**Searching sheets that contain silicon for a target band gap**

The task is to find, among 10 sheets that contain silicon, one with a band gap of 1.676 eV ± 0.070 eV. Candidates are calculated one by one with LDA in CP2K 2026.2. The table below gives the mean nearest-neighbour distance of each candidate, taken from earlier calculations.

| candidate | form | mean nearest-neighbour distance (Å) |
|---|---|---|
| CdSiS3 | single layer | 2.40 |
| SiSn3Se4S4 | single layer | 2.47 |
| Si3SnSe4S4 | single layer | 2.39 |
| ZnSiTe3 | single layer | 2.68 |
| HgSiS3 | single layer | 2.41 |
| Si6As5P | single layer | 2.32 |
| SiSnTe2S2 | 3 layers | 2.49 |
| SiC | single layer | 1.77 |
| SiSeS | single layer | 2.35 |
| SiSnSe4 | single layer | 2.50 |

Earlier results on sheets that contain silicon give a trend. Where the mean nearest-neighbour distance is larger, the band gap is mostly smaller. The choice of candidate follows it. First comes SiSn3Se4S4, with a band gap of 0.572 eV. This is below the target. A candidate with a smaller mean nearest-neighbour distance is needed, and SiSeS (2.35 Å) is chosen. It gives 0.563 eV. The result for SiSeS moved away from the target, against the rule of thumb. So the mean nearest-neighbour distance is not all that counts. The search goes on. Since the value is too low, we picked Si6As5P, which has a smaller mean nearest-neighbour distance of 2.32 Å. The result is 1.665 eV. This crystal is the one sought. No further candidates need checking.